Search among crystals of space group Cm for a wanted density

Aim: among 11 crystals of space group Cm, find one with a density of 5.4 g/cm³, within 0.2 g/cm³. Candidates are calculated one by one with PBE in VASP. Each candidate's mean atomic mass is already available:

```
candidate     mean atomic mass (u)
HfTi2GeO8                       40
NaAgN2O4                        28
Ag10P2S8ICl3                    68
TaNb3Bi2As2                    128
YNb                             91
HfNb5C5                         64
MgZn3Se4                        67
GaIn4Sb5                       114
Si3GeC6                         23
ScGa2N3                         38
HfSi4C5                         35
```

Guide for the search: in crystals of space group Cm, earlier results pair a higher mean atomic mass mostly with a higher density. For HfSi4C5, calculated first, the result is 5.1 g/cm³. Being below the target, this result points to a crystal with a higher mean atomic mass. ScGa2N3, whose mean atomic mass is 38 u, gives 4.9 g/cm³. Against the rule of thumb, ScGa2N3 lands further from the target. The mean atomic mass alone does not decide the result. Since the value is below the target, HfTi2GeO8 follows, with its higher mean atomic mass of 40 u. It gives 5.4 g/cm³. That matches the target within tolerance. The search ends with this crystal.